# Determination of the share of Hf replaced by Ti at which Hf (fcc) attains a given density

The density of Hf (fcc) is to be brought to 10.0 g/cm³, with a tolerance of 0.4 g/cm³, by varying the share of Hf replaced by Ti. All values are obtained from PET-OMAD-S calculations in UPET. Calculations can be carried out at the following settings only: 0, 25, 50, 75 and 100 %.

The search is begun at 75 %, where 7.5 g/cm³ is found. As the result lies too low and one run gives no direction, a second calculation is carried out at 100 %. It yields 4.8 g/cm³. A straight-line estimate from the last two runs gives approximately 52 %. The nearest possible setting, 50 %, is taken, and a value of 9.8 g/cm³ results. Since this lies within the tolerance, no further run is needed.